For SrWO4 (I4_1/a), we look for the biaxial strain in the (110) plane at which the band gap equals 5.628 eV to within 0.007 eV. Each run uses LMBJ in VASP. Before these calculations, all structures were relaxed with a different method, HSE06. The setting can take the values -3.6, -2.4, -1.2 and 0 %, and runs at intermediate settings are not possible.

Starting from -2.4 %, the calculation returns 5.576 eV. The first value is too low, and one point gives no direction. The run at -3.6 % returns 5.529 eV. Drawing a straight line through the last two points gives about -1.1 %. The nearest setting we can use, -1.2 %, yields 5.629 eV. That meets the target of 5.628 eV within the tolerance. The search ends after three runs.